### Setting the mean nearest-neighbour distance of FeW (Cmmm): a search over strain along [001] under uniaxial stress

Target: a mean nearest-neighbour distance of 2.577 Å for FeW (Cmmm), within 0.003 Å. Variable: strain along [001] under uniaxial stress. Method: EAM in LAMMPS. Runs are available only at -2, -1, 0, +1 and +2 %.

Run 1 at 0 % yields 2.585 Å. The value is too high. Since stretching a crystal usually moves its atoms apart, the next setting is −1 %, which gives 2.572 Å. The search ends without a match. Settings −1 % and 0 % are adjacent and bracket the target of 2.577 Å. Neither result is within tolerance. Closest: −1 %, with 2.572 Å. A straight line between them gives about −0.6 %.